# Finding a crystal with a set density of states near the Fermi level among sheets that contain iron

Which of 9 sheets that contain iron reaches a density of states near the Fermi level of 0.454 states/eV per atom, within 0.010 states/eV per atom? We answer this with rev-vdW-DF2 in VASP 6.6.1, calculating one candidate at a time.

From earlier calculations, the mean nearest-neighbour distance of every candidate is known:

| candidate | form | mean nearest-neighbour distance (Å) |
|---|---|---|
| FeBiSbTe4 | single layer | 2.93 |
| FeBr2 | 2 layers | 2.60 |
| FeCoTeSe | single layer | 2.33 |
| MnFeSe2 | 4 layers | 2.36 |
| FeCl2 | 2 layers | 2.45 |
| FeCuCl4 | single layer | 2.39 |
| FeC2S2N2 | 2 layers | 1.42 |
| VFe2Se4 | single layer | 2.46 |
| Fe2AsI | 4 layers | 2.48 |

For sheets that contain iron, earlier results link a larger mean nearest-neighbour distance to a higher density of states near the Fermi level in most cases, and the choice of the next candidate follows this trend.

The first candidate is VFe2Se4, with a density of states near the Fermi level of 0.649 states/eV per atom. Too high, so we choose FeCoTeSe, whose mean nearest-neighbour distance is smaller at 2.33 Å. Its result is 0.521 states/eV per atom. Since the value is too high, we move to a smaller mean nearest-neighbour distance and calculate FeC2S2N2 (1.42 Å), which yields 0.449 states/eV per atom. This crystal reaches the target of 0.454 states/eV per atom within the tolerance, and the search stops.